This entry determines, by PBEsol calculations in Quantum ESPRESSO 7.5, the pressure at which ZnHgS2 (P3m1) attains a density of 6.46 g/cm³ within 0.01 g/cm³. I can only run calculations at the following settings: 0, 1, 2 and 3 GPa.

The first run, at 0 GPa, gives 6.19 g/cm³. With the value too low at this point, I use the fact that pressure raises the density. Accordingly I run 2 GPa next, which gives 6.37 g/cm³. On a straight line through the last two runs the target lies at about 3.0 GPa, so I go to 3 GPa, the nearest setting on offer. It gives 6.46 g/cm³. With this value inside the tolerance, the search is complete after three runs.